Biaxial strain in the (0001) plane as a control on the density of Ti2Mo2SiC3 (P6_3/mmc)

To determine the biaxial strain in the (0001) plane that gives Ti2Mo2SiC3 (P6_3/mmc) a density of 6.29 g/cm³ (within 0.01 g/cm³), I performed calculations with SevenNet-0 in SevenNet 0.13.0. Calculations are available only at the following settings: -2.4, -1.6, -0.8 and 0 %.

I started the search at -0.8 %, where the value comes out as 6.25 g/cm³.

It is known that stretching a crystal usually lowers its density. With the current value too low, this points me towards -1.6 %, where the result is 6.29 g/cm³. That is close enough to 6.29 g/cm³, and the search is complete.